# Zn4TeSe2S (P3m1): matching a target minimum direct gap by adjusting the thickness of a film with (11-20) faces

Using GPAW with PBEsol, we search for the thickness of a film with (11-20) faces at which Zn4TeSe2S (P3m1) has a minimum direct gap of 1.59 eV, to within 0.07 eV. All calculations start from structures relaxed earlier with PBE. Runs can be done at 4.1, 6.1, 8.2 and 10.2 Å, but not at any setting in between or beyond.

Our starting point is 4.1 Å, which gives 2.97 eV. Starting at one end of the range gave a value above what we want. From here the search can only go one way, so we try 6.1 Å. The result is 2.12 eV.

The last step went the right way but not far enough, so the next run is at 10.2 Å, further on. It gives 1.57 eV. That meets the target of 1.59 eV. The search is complete after three runs.